Target: an electron affinity of 4.01 eV for GaAlN2 (R3m), with a tolerance of 0.02 eV. We vary the thickness of a film with (11-20) faces and calculate each case with PBEsol in Quantum ESPRESSO. Any run has to use one of 4.7, 6.3, 7.8 and 9.4 Å. Settings in between are not available.

We start at 6.3 Å and get 3.77 eV. This is below the target, and one run is not enough to know which way to move. At 7.8 Å the result is 3.76 eV. We stepped the wrong way, so we turn around to 4.7 Å. The result is 4.01 eV. That lands within the tolerance around the target 4.01 eV, and we stop.